### Adjustment of the volume per atom of IrRuSi2 (P4/mmm) by strain along [001] under uniaxial stress

The following runs, performed with PBE in Quantum ESPRESSO, seek the strain along [001] under uniaxial stress that brings the volume per atom of IrRuSi2 (P4/mmm) to 13.173 Å³, with a tolerance of 0.004 Å³. Calculations are available only at the following settings: -1.5, 0, +1.5 and +3 %.

The initial setting is 0 %, and the corresponding result is 13.102 Å³.
So far the result is too low. It is known that stretching a crystal usually gives it more volume. The search therefore moves to +3 %, which yields 13.176 Å³.
This is close enough to the target of 13.173 Å³ to satisfy the tolerance. The search therefore ends, having required two runs.